On the biaxial strain in the (110) plane required for a given volume per atom of Ce3In (Cu3Au type)

The aim is to find the biaxial strain in the (110) plane at which the volume per atom of Ce3In (Cu3Au type) equals 26.454 Å³, within a tolerance of 0.040 Å³. The calculations use PBEsol in VASP. The set of settings at which calculations were possible is limited to -0.75, 0, +0.75 and +1.5 %.

The starting point is -0.75 %, for which the calculation returns 25.591 Å³. The search has so far produced a value that is too low. As stretching a crystal usually gives it more volume, the next run is made at 0 %, which returns 25.876 Å³. Drawing a straight line through the two most recent results suggests about +1.52 %. The run is therefore made at +1.5 %, the nearest available setting, and yields 26.471 Å³. This value meets the target of 26.454 Å³ within the tolerance, so no further runs are required.